At which pressure does the mean nearest-neighbour distance of ZrHfSe4 (I-4m2) reach 2.6021 Å, within 0.0020 Å? Calculations with PBEsol in GPAW 26.7.0 are used to find out. The accessible settings are limited to 0, 1.5, 3 and 4.5 GPa.

Run one is made at 0 GPa and gives 2.6337 Å. It is established that pressure usually brings the atoms closer together. With the value so far too high, the search continues at 3 GPa. The result is 2.6126 Å.

A linear estimate from the last two results puts the target near 4.5 GPa. The closest setting available, 4.5 GPa, gives 2.6031 Å. With the target at 2.6021 Å, the result falls within the tolerance. The search therefore stops.